We have 12 crystals that contain tellurium. We want one whose minimum optical phonon frequency is 31 cm⁻¹, give or take 1 cm⁻¹. The minimum optical phonon frequency comes from SG4 calculations in VASP 6.6.1, one crystal after another.

The table lists the volume per atom for each candidate. These values come from earlier calculations.

| candidate | structure | volume per atom (Å³) |
|---|---|---|
| InCdAsTe | R3m | 31.01 |
| ZnHg3Te4 | P-43m | 32.77 |
| Ga3CuP2Te2 | P-4m2 | 23.11 |
| Mg5ZnTe6 | P-31m | 25.06 |
| AlCuTe2 | Pmn2_1 | 26.86 |
| Hg3PbTe4 | P-43m | 37.54 |
| GaHgSbTe | R3m | 31.24 |
| GaAgHg2Te4 | I-42m | 32.08 |
| Zn2GaAgTe4 | I-42m | 28.77 |
| AlAgTe2 | P-4m2 | 29.79 |
| MgHg3Te4 | P-43m | 34.23 |
| BaSrTe2 | R-3m | 38.83 |

Earlier results for crystals that contain tellurium show that a larger volume per atom mostly goes with a lower minimum optical phonon frequency. This guides the choice.

1. We calculate Mg5ZnTe6 first. It gives 42 cm⁻¹.
2. Too high. We move to a larger volume per atom and pick Zn2GaAgTe4, whose volume per atom is 28.77 Å³. This gives 38 cm⁻¹.
3. A straight line through the last two results puts the target at a volume per atom of about 35.26 Å³. Of the remaining candidates, MgHg3Te4 comes nearest (34.23 Å³). It gives 17 cm⁻¹.
4. A straight line through the last two results reaches the target at a volume per atom near 30.59 Å³. The closest candidate still left is InCdAsTe (31.01 Å³), which gives 32 cm⁻¹.

So the search ends with this crystal, close enough to 31 cm⁻¹.